This page records a search for the share of Hg replaced by Zn that brings the lattice parameter a of HgS (zinc blende) to 5.85 Å (tolerance 0.03 Å), using PET-OMat-S in UPET. The only settings available for runs are 0, 25, 50, 75 and 100 %.

I began with 75 % and got 5.58 Å. Since the result is too low and I could not yet tell which way to move, I tried 100 %: 5.45 Å.

The linear estimate from the last two points is about 23 %. I ran the closest available setting, 25 %, and got 5.86 Å. That is within the tolerance, so the search ends here.